# Which of the crystals that contain zirconium has the wanted volume per atom

Question: which of the 11 crystals that contain zirconium reaches a volume per atom of 25.4 Å³, within 0.6 Å³? It is answered by calculating one candidate at a time with r2SCAN+rVV10 in VASP.

Each candidate's mean atomic mass is listed here:

| candidate | structure | mean atomic mass (u) |
|---|---|---|
| Zr2Si4GeC5 | P3m1 | 35.6 |
| ZrNCl | R-3m | 46.9 |
| ZrHfN2 | P-6m2 | 74.4 |
| ZrTiGe2O8 | I-4m2 | 34.4 |
| ZrBr | R-3m | 85.6 |
| ZrSn3O8 | R-3 | 47.9 |
| Ba2ZrPbO6 | I4/m | 66.9 |
| ZrWTe4 | P2/m | 130.9 |
| SrZr2PbO6 | P4/mmm | 57.3 |
| ZrCrSe4 | P2/m | 76.5 |
| ZrO2 | P2_1/c | 41.1 |

Since earlier results for crystals that contain zirconium mostly pair a higher mean atomic mass with a larger volume per atom, this trend directs the search.

For Zr2Si4GeC5, the first candidate, the calculation gives 13.1 Å³. The result lies below the target, so ZrCrSe4, whose mean atomic mass is higher at 76.5 u, is tried. It gives 22.8 Å³. A straight line through the last two results puts the target at a mean atomic mass of about 87.5 u. Of the crystals left, ZrBr comes nearest (85.6 u) and gives 25.1 Å³. The search therefore ends here, after three runs, with the crystal that reaches 25.4 Å³.